The aim was to find the biaxial strain in the (010) plane that brings the in-plane stress of Al2Ga3InN6 (Cm) to 10.4 GPa, within 1.0 GPa. The calculations used PBEsol in VASP. The calculations are limited to -3, -1.5, +1.5 and +3 %.

We started at −3 % and obtained −10.7 GPa. So far the result is too low. It is known that more stretching needs more tensile stress. The search therefore moves to −1.5 %. There the value is −5.4 GPa.

From the last two runs, a linear estimate puts the target at about +3.0 %. The run at the nearest setting, +3 %, yielded 10.5 GPa. This meets the tolerance. In total, the search required three runs.

A complete record of the runs, in the order in which they were made, is given in the table below.

```
strain (%)  in-plane stress (GPa)
−3                          −10.7
−1.5                         −5.4
3                            10.5
```